## Searching crystals that contain gallium for a specified band gap

The task is to find which of 8 crystals that contain gallium has a band gap of 0.517 eV, within 0.100 eV. The band gap is calculated for one candidate at a time with PBE in FLEUR.

For each candidate, the mean atomic mass is known in advance. The values are as follows.

| candidate | mean atomic mass (u) |
|---|---|
| AlGa2InSb4 (P3m1) | 96.0 |
| GaBP2 (P3m1) | 35.6 |
| Sc2GaInN4 (I4/mmm) | 41.3 |
| LuAl2GaO6 (R3) | 39.5 |
| V3Cr3Ga2 (Pmm2) | 56.0 |
| GaNi6Ge (P4/mmm) | 61.8 |
| AlGaAg2Te4 (I-4) | 102.9 |
| GaAlN2 (P-4m2) | 31.2 |

The selection relies on a trend seen in earlier results for crystals that contain gallium: a higher mean atomic mass mostly accompanies a smaller band gap.

LuAl2GaO6 is calculated first. Its band gap is 3.906 eV.

This is above the target, so a crystal with a higher mean atomic mass is taken next: AlGaAg2Te4, with a mean atomic mass of 102.9 u. It gives 0.575 eV.

With this result the target of 0.517 eV is met within the tolerance, and the search among the crystals ends here.